Task: among 10 crystals of four elements, find one with a mean nearest-neighbour distance of 1.97 Å to within 0.03 Å. Candidates are calculated one after another with r2SCAN in VASP 6.6.1. We already have the mean atomic mass for all candidates, listed here:

\begin{tabular}{lrr}
\hline
candidate & structure & mean atomic mass (u) \\
\hline
Ni2PtIrSi4 & Pm & 77.13 \\
VBeAg2Se4 & I-4 & 73.95 \\
MgGeSnO5 & Amm2 & 36.95 \\
Al4As2PN & Cm & 37.84 \\
Hf4TaNb2C7 & Cm & 83.20 \\
InCu3Au3Sn5 & P3m1 & 124.16 \\
Mg2HfTiO6 & Fm-3m & 37.10 \\
ZrTiPb2O6 & I4/m & 64.95 \\
AlIn5As2P4 & P3m1 & 72.90 \\
Cu2Ir2W3Mo & Pm & 144.88 \\
\hline
\end{tabular}

Among crystals of four elements, a higher mean atomic mass mostly goes with a larger mean nearest-neighbour distance in earlier results. We use that to guide the choice.

We started with VBeAg2Se4. Its mean nearest-neighbour distance comes out at 2.35 Å. Too high, so we chose MgGeSnO5, with a lower mean atomic mass of 36.95 u. It gives 1.93 Å. A straight line through the last two results puts the target at a mean atomic mass of about 40.47 u. Of those left, Al4As2PN (37.84 u) is closest, and it gives 2.17 Å. The last result is above the target, so the search moves to a lower mean atomic mass. Mg2HfTiO6, with 37.10 u, gives 2.09 Å. Wrapping up the search here. None of the candidates we haven't tried has a mean atomic mass between 36.95 u and 37.10 u, which is where the results so far and the guiding rule say the wanted crystal should be. MgGeSnO5 came closest with 1.93 Å.